For SnO2 (rutile), the elastic constant C13 is to be brought to 149.1 GPa, within 1.0 GPa, by varying the pressure. Calculations with PBEsol in Quantum ESPRESSO 7.5 supply the values. Runs can be performed at 0, 1.5, 3 and 6 GPa and at no other settings.

The first run, at 0 GPa, gives 142.4 GPa. A value too low at the extreme setting leaves settings on one side only. Of these, 3 GPa comes next. Its result is 156.1 GPa. By a linear estimate from the two most recent runs, the target lies at about 1.5 GPa. At 1.5 GPa, the nearest available setting, the result is 149.5 GPa. The target was 149.1 GPa. This result is within the tolerance, so no further run is needed.

Below, the same runs appear in tabular form, earliest first.

| pressure (GPa) | C13 (GPa) |
|---|---|
| 0 | 142.4 |
| 3 | 156.1 |
| 1.5 | 149.5 |